Among 8 crystals of space group P-4m2, we look for a band gap of 2.6 eV, within 0.1 eV. The band gap of each candidate is calculated in turn, with GLLB-SC in GPAW. Keep in mind that the structures were not relaxed with the same method: the relaxation was done with LDA.

Here are the candidates together with their known mean atomic mass.

```
candidate,mean atomic mass (u)
Al3InSb4,85.4
Al2AsP,40.0
Al3GaSb4,79.7
GaAlAs2,61.6
AlInAs2,72.9
CdZnS2,60.5
ZrHf3O8,62.9
GaAlP2,39.7
```

The search is guided by a trend seen in earlier results for crystals of space group P-4m2, where a higher mean atomic mass mostly goes with a smaller band gap. We start with Al2AsP. Its band gap is 2.2 eV. To bring the result up, we pick a crystal with a lower mean atomic mass, namely GaAlP2 at 39.7 u. The calculation gives 2.6 eV. That is within the tolerance, so this crystal is the one we wanted.